## Which biaxial strain in the (110) plane gives the wanted in-plane stress for SiGe (zinc blende)

Target: an in-plane stress of 1.301 GPa for SiGe (zinc blende), within 0.300 GPa. The setting to vary is the biaxial strain in the (110) plane. All runs use PBEsol in GPAW 26.7.0. Only -1.6, -0.8, +0.8 and +1.6 % can be used. Other settings are not available for runs.

First run: at +1.6 %, the value is 2.841 GPa.

So far the result is too high. Since more stretching needs more tensile stress, the search moves to −0.8 %. That run gives −1.506 GPa.

A straight line through the last two runs reaches the target at about +0.75 %. The nearest available setting is +0.8 %. It gives 1.453 GPa.

The result meets the target of 1.301 GPa within the tolerance. The search stops after three runs.